We seek the pressure at which the change in volume per atom of ZrO2 (fluorite) reaches -4.133 % within 0.200 %, using calculations with r2SCAN in VASP 6.6.1. Calculations are available only at 4, 8, 12 and 16 GPa.

We start at 8 GPa, which gives -2.885 %. Too high, but with one run the direction is unknown. A second run at 16 GPa gives -5.393 %. From a straight line through the last two results, the target lies at about 12.0 GPa. We run at 12 GPa, the nearest setting available, and obtain -4.180 %. The result matches the target of -4.133 % within tolerance, and no further runs are needed.